# Which of the crystals that contain titanium has the wanted formation energy

Among 11 crystals that contain titanium, one with a formation energy of -0.516 eV/atom, within 0.100 eV/atom, is wanted. Calculations with PBEsol in VASP 6.6.1 treat one candidate at a time.

The following table gives the volume per atom of the candidates. The values come from earlier calculations.

| candidate | structure | volume per atom (Å³) |
|---|---|---|
| TiAl4Cu | I4/mmm | 18.24 |
| ZrTi3Si8 | Cm | 14.58 |
| Zr2Ti2SiGe | P4mm | 17.68 |
| Ti3GeO8 | Cm | 11.21 |
| Ti4TaN5 | Immm | 9.57 |
| Ti2TaCu3 | P3m1 | 14.38 |
| Ti4BS2N | P-3m1 | 12.27 |
| Ba3ZrTi2O9 | P-3m1 | 13.29 |
| BaSrTiNbO6 | F-43m | 12.78 |
| ZrTiZn2O6 | R3 | 11.36 |
| TiFeO3 | Pnma | 9.81 |

Earlier results for crystals that contain titanium show that those with a larger volume per atom mostly have a higher formation energy. This trend guides the choice of the next candidate. The search starts with TiAl4Cu. The result is -0.007 eV/atom. Too high a result points to a crystal with a smaller volume per atom. The choice is ZrTi3Si8, with 14.58 Å³. It yields -0.672 eV/atom. Too low a result points to a crystal with a larger volume per atom. The choice is Zr2Ti2SiGe, with 17.68 Å³. It yields -0.500 eV/atom. This lies within the tolerance. This crystal is the one that was sought.